At which share of As replaced by P does the lattice parameter a of YAs (rock salt) reach 5.6797 Å, within 0.0070 Å? Calculations with PBEsol in VASP answer this question. Runs are restricted to 0, 25, 50, 75 and 100 %, and no intermediate settings can be computed.

A first run at 25 % results in 5.7143 Å. Too high so far. A single run cannot show the direction, so the next run is at 50 %, which gives 5.6777 Å. This lies within the tolerance, and the search ends here. Between the runs, interpolation gives about 48.6 % for exactly 5.6797 Å.